**Finding the share of V replaced by Nb that gives V3Sn (Pm-3n) the wanted lattice parameter a**

The task is to find out at which share of V replaced by Nb the lattice parameter a of V3Sn (Pm-3n) equals 5.0374 Å, within 0.0200 Å, using calculations with PBE in Quantum ESPRESSO. Only the settings 0, 16.7, 66.7, 83.3 and 100 % can be used for the runs, so we have to pick from this list.

The first run, at 100 %, gives 5.3172 Å.
Here is what we know so far: the first run used the end of the range, and its value is too high. The remaining settings all lie on one side of it. Trying 83.3 % next, we get 5.2669 Å.
With a straight line through the two latest results, we expect the target near 7 %. The nearest setting we have is 0 %, and there we get 4.9600 Å.
Following a straight line through the last two runs, the target should be at about 21 %. So we try 16.7 %, the nearest available setting, and get 5.0301 Å.
This falls within the tolerance, so the search is finished.